The question was which share of Nb replaced by Ta brings the band gap of NbAlO4 (Cmmm) to 1.86 eV, give or take 0.02 eV. I answered it with r2SCAN runs in VASP 6.6.1. Keep in mind that the settings are limited to 0, 25, 50, 75 and 100 %.

At 75 %, the result was 2.15 eV. The value was too high. With one point I didn't know the direction, so I tried 50 %. That gave 2.03 eV. A straight line through the two latest results hits the target near 15 %. The nearest setting is 25 %, and there the result was 1.93 eV. From the last two runs, a linear estimate gives roughly 8 %. So I ran 0 %, the nearest setting. That gave 1.85 eV. This lies within the tolerance of the target. The search took four runs.